Finding a target band gap among crystals of space group Pm

The search covers 9 crystals of space group Pm and looks for a band gap of 1.31 eV ± 0.10 eV. Each candidate gets its own PBE calculation in GPAW. A prior relaxation with PBEsol supplies the structures used here.

The mean atomic mass of each candidate, known beforehand, appears below.

```
candidate    mean atomic mass (u)
Si3GeSn2As8                  71.0
Mg3HgSe4                     73.7
NiPt2RuSi4                   82.8
HfSi5N8                      30.8
TaNbO5                       50.6
Cd4Te3Se                    113.9
ZnCd3Sn2O8                   54.9
GaIn2TlSb4                  123.8
Pb2SeSO6                     62.1
```

Earlier results for crystals of space group Pm show a trend: as the mean atomic mass grows, the band gap mostly falls. This trend steers the choice of the next candidate. The search begins with Pb2SeSO6, whose band gap is 2.96 eV. The value is too high. Next comes NiPt2RuSi4, with a higher mean atomic mass of 82.8 u, and it gives 0.00 eV. By a straight line through the last two results, the target lies near a mean atomic mass of 73.6 u. Closest among those left is Mg3HgSe4 with 73.7 u, and it gives 1.32 eV. That is within the tolerance, so this crystal is the one sought. The search stops here.